This section searches 11 crystals of space group P4_2/nmc for one with a band gap of 6.077 eV, to within 0.300 eV. Candidates are calculated one at a time with HSE06 in VASP. Structural relaxation had been carried out with PBEsol before the properties were calculated. The known values of the mean atomic mass for the candidates are collected in the following table.

```
candidate  mean atomic mass (u)
CsInCl4                      65
ZrS2                         52
Zn3P2                        52
Cd3P2                        80
NaBH4                         6
ZrSe2                        83
Hg3P2                       133
Mg4OF6                       21
Ca4OF6                       26
ZrO2                         41
Cu3P2                        51
```

For crystals of space group P4_2/nmc, it is known from earlier results that the mean atomic mass and the band gap mostly move in opposite directions: those with a higher mean atomic mass tend to have a smaller band gap. This served as a guide in choosing.

For Mg4OF6, the first candidate, the band gap is 7.306 eV. Since the result lies above the target, the next candidate should have a higher mean atomic mass. This is ZrO2, with 41 u, and its calculation gives 5.729 eV. The last two results define a straight line that reaches the target at a mean atomic mass of about 37 u. Of the candidates not yet calculated, Ca4OF6 (26 u) is closest, and its result is 6.519 eV. Within the three runs that were made, no crystal reached the target. The remaining window for the mean atomic mass, bounded by 26 u below and 41 u above, follows from the results and from the rule that directed the search, and none of the untried candidates lies inside it. The nearest value obtained was that of ZrO2, 5.729 eV.